Which of 13 crystals that contain phosphorus has an effective hole mass of 0.128 mₑ, within 0.030 mₑ, is examined here with SCAN+rVV10 in VASP, the effective hole mass being calculated for one candidate at a time. The following table lists the candidates together with their band gap, taken from earlier calculations.

| candidate | band gap (eV) |
|---|---|
| CuAu2PS4 (I-4) | 0.557 |
| In3AsP2 (P-4m2) | 0.617 |
| CuAg2PS4 (I-4) | 1.556 |
| AlGaBP3 (P3m1) | 1.264 |
| Mg2GeSnAs2P2 (C2) | 1.446 |
| Al3AsP2 (P-4m2) | 1.598 |
| Al3CuP2S2 (P-4m2) | 1.446 |
| AlGaPN (Pmc2_1) | 0.511 |
| Li2CuPS4 (I-4) | 2.459 |
| AlGaTlP3 (P3m1) | 0.837 |
| Ga4SbAs2P (P-42m) | 0.362 |
| AlGaInP3 (P3m1) | 1.457 |
| In3AsP2 (I-4m2) | 0.624 |

Among crystals that contain phosphorus, a larger band gap has been found in earlier results to go mostly with a larger effective hole mass, and the selection was guided accordingly.

1. The search is begun with AlGaTlP3, giving 0.186 mₑ.
2. To lower the result, a crystal with a smaller band gap is selected: In3AsP2 (I-4m2) (0.624 eV). Its calculation yields 0.110 mₑ.

This crystal is therefore the one that was sought, and the search was concluded after two runs.